**The biaxial strain in the (100) plane at which VNi2 (Immm) reaches a desired Fermi velocity**

At which biaxial strain in the (100) plane does the Fermi velocity of VNi2 (Immm) reach 3.57 ×10⁵ m/s, within 0.01 ×10⁵ m/s? Calculations with LDA in CP2K 2026.2 answer this. We can compute the crystal only at -1.5, -1, -0.5 and 0 %.

The first run, at 0 %, gives 3.66 ×10⁵ m/s.

The search starts at an extreme setting, and the value there is too high. That leaves only one direction to go. Setting -1 % comes next and yields 3.57 ×10⁵ m/s. This one is within the tolerance, and the search finishes.